Sought is the biaxial strain in the (110) plane at which TaRu (P4/mmm) has a density of 14.931 g/cm³ (within 0.020 g/cm³). Calculations with revTPSS in VASP are used for this. Only the settings -1, 0, +1 and +2 % can be used for the runs.

A first run at 0 % gives 15.053 g/cm³. It is known that stretching a crystal usually lowers its density. With the current value too high, the search was therefore moved to +2 %, which gave 14.821 g/cm³.

The last two runs are joined by a straight line, which meets the target at about +1.1 %. The nearest setting, +1 %, gives 14.940 g/cm³. The target of 14.931 g/cm³ is met at +1 %, with 14.940 g/cm³. Three runs were needed.